Among 10 crystals that contain lanthanum, one with a volume per atom of 11.69 Å³ within 0.70 Å³ is sought. r2SCAN calculations in VASP 6.6.1, one candidate at a time. Each candidate with its mean atomic mass, known beforehand:

| candidate | mean atomic mass (u) |
|---|---|
| LaO2 (I4/mmm) | 57.0 |
| LaScAg2O4 (P2/m) | 58.0 |
| LaCuTe2 (R-3m) | 114.4 |
| LaScTa2O8 (P2) | 56.1 |
| CaLaAlO4 (I4mm) | 38.6 |
| LaH3 (Fm-3m) | 35.5 |
| La4AsN3 (Pm-3m) | 84.1 |
| LaCd4 (I4/mmm) | 117.7 |
| LaYTe2O2 (Aea2) | 85.8 |
| La5Pb3 (P6_3/mcm) | 164.5 |

In earlier results for crystals that contain lanthanum, mean atomic masses and volumes per atom mostly rise together: a higher mean atomic mass usually means a larger volume per atom. This guides the choice.

Starting with LaScTa2O8: volume per atom 12.85 Å³. Above the target, so a lower mean atomic mass is tried next. CaLaAlO4, at 38.6 u, gives 12.07 Å³. This crystal is the one looked for, and the search ends here.